## Screening crystals of space group R-3c for a target formation energy

Calculations with MACE-MPA-0 in MACE, one candidate at a time, look for a formation energy of -0.7631 eV/atom within 0.1000 eV/atom among 11 crystals of space group R-3c. Known volumes per atom of the candidates, taken from earlier calculations, are listed below.

```
candidate,volume per atom (Å³)
GaBO3,9.0
Al2S3,17.6
LiNbS3,20.0
Zr3C,18.9
LaScO3,13.5
TlBO3,12.1
AlBO3,8.2
Zr3S,21.6
ScTiO3,10.9
InBO3,10.9
Zn3CuSbO6,12.5
```

Among crystals of space group R-3c, those with a larger volume per atom have mostly had a higher formation energy in earlier results, which guides the search. For TlBO3, the first candidate, formation energy is -1.7052 eV/atom. Since the target is undershot, the next candidate is Al2S3, whose volume per atom is larger at 17.6 Å³, and it returns -1.0058 eV/atom. A straight line through the last two results puts the target at a volume per atom of about 19.5 Å³. Nearest among those left is LiNbS3 (20.0 Å³), giving -0.8317 eV/atom. Close enough to -0.7631 eV/atom, so this is the crystal sought.